The question considered is which biaxial strain in the (11-20) plane brings the mean nearest-neighbour distance of AlAgO2 (P6_3/mmc) to 1.9372 Å, with a tolerance of 0.0020 Å. It is answered by r2SCAN calculations in the unnamed plane-wave code. Calculations are available only at the following settings: -1.5, -0.75, 0, +0.75 and +1.5 %.

At 0 %, the initial calculation yields 1.9655 Å.

As stretching a crystal usually moves its atoms apart, and the value obtained so far was too high, the search continued with -1.5 %. The result was 1.9361 Å.

The search therefore ends, having required two runs in total.

By interpolation between runs, the setting for exactly 1.9372 Å is about -1.444 %.